We have 12 crystals that contain manganese. We look for one with a volume per atom of 13.1 Å³, within 0.2 Å³. Each candidate is calculated separately with PBEsol, using GPAW 26.7.0. The table lists the known mean atomic mass of each candidate.

| candidate | mean atomic mass (u) |
|---|---|
| MnZnAs (P4/nmm) | 65.08 |
| MnAlCoNi (P4mm) | 49.89 |
| MnCoPdPt (P4mm) | 103.84 |
| MnCo (P4/mmm) | 56.94 |
| MnSi (NiAs type) | 41.51 |
| Mn4AlGaB4 (Cmmm) | 35.97 |
| MnHgTe2 (Cm) | 127.68 |
| MnCo5NiPt (Immm) | 75.42 |
| MnGa2Pt4Re (R-3m) | 145.11 |
| MnCrSi2 (Pmn2_1) | 40.78 |
| MnFeNiPt (Pmmm) | 91.14 |
| Mn2AsN (P-6m2) | 49.70 |

Among crystals that contain manganese, a higher mean atomic mass mostly goes with a larger volume per atom. This is known from earlier results, and it guides our choice.

For MnCo, the first candidate, we get 10.3 Å³. The value is below the target. The next candidate should have a higher mean atomic mass. We take MnCo5NiPt, whose mean atomic mass is 75.42 u. The result is 11.3 Å³. A straight line through the last two results puts the target at a mean atomic mass of about 108.68 u. Of the crystals left, MnCoPdPt comes nearest, with 103.84 u. It gives 13.6 Å³. The last two results define a straight line. On it, the target falls at a mean atomic mass of about 97.66 u. MnFeNiPt comes closest, with 91.14 u, and gives 12.1 Å³. Summary of the search. Lower bound on the mean atomic mass: 91.14 u. Upper bound: 103.84 u. Both bounds follow from the results so far and the search rule. Untried candidates in this range: none. Closest result: MnCoPdPt, with 13.6 Å³.